At which biaxial strain in the (0001) plane does the volume per atom of ZnHgS2 (P3m1) come to 23.110 Å³, within 0.050 Å³? This is answered by PBE+U calculations carried out in Quantum ESPRESSO 7.5. Calculations can be carried out only at -3.6, -2.4, -1.2 and 0 %.

A first run is made at 0 %, giving 23.459 Å³. It is known that stretching a crystal usually gives it more volume. With the current value too high, −2.4 % was therefore chosen next, and 22.725 Å³ was obtained. A linear estimate from the last two runs puts the target near −1.1 %. At −1.2 %, the closest setting available, 23.099 Å³ is obtained. This result lies within the tolerance of the target value, so no further runs were made.

The runs are summarised in the following table, in order of execution.

| strain (%) | volume per atom (Å³) |
|---|---|
| 0 | 23.459 |
| −2.4 | 22.725 |
| −1.2 | 23.099 |